### A search among crystals that contain vanadium for a given maximum atomic spin moment

The question is which of 10 crystals that contain vanadium has a maximum atomic spin moment of 0.910 μB, within 0.020 μB. The maximum atomic spin moment is calculated with PBE+D3(BJ) in VASP 6.6.1, one candidate at a time.

The table below lists the volume per atom of every candidate, taken from earlier calculations.

<table>
<tr><th>candidate</th><th>structure</th><th>volume per atom (Å³)</th></tr>
<tr><td>VBrClO</td><td>Imm2</td><td>19.52</td></tr>
<tr><td>VSbTe4</td><td>P-6m2</td><td>26.66</td></tr>
<tr><td>V2WMoO10</td><td>P-4</td><td>13.50</td></tr>
<tr><td>VBiSe4</td><td>P3m1</td><td>23.27</td></tr>
<tr><td>ZrVS4</td><td>P-6m2</td><td>19.01</td></tr>
<tr><td>LiVNCl</td><td>P-6m2</td><td>11.30</td></tr>
<tr><td>VSbSe4</td><td>P6_3/mmc</td><td>22.05</td></tr>
<tr><td>VF4</td><td>Cmmm</td><td>13.41</td></tr>
<tr><td>VSn3SeS7</td><td>P3m1</td><td>21.67</td></tr>
<tr><td>VSbI4Cl4</td><td>Pmmm</td><td>30.22</td></tr>
</table>

Among crystals that contain vanadium, a larger volume per atom has mostly come with a larger maximum atomic spin moment in earlier results, which guides the selection.

The calculation for VSbI4Cl4, taken first, yields 1.046 μB. Too high. Moving to a smaller volume per atom, the next candidate is VSbTe4 (26.66 Å³), which gives 0.911 μB. With this value inside the tolerance, the search is complete after two runs.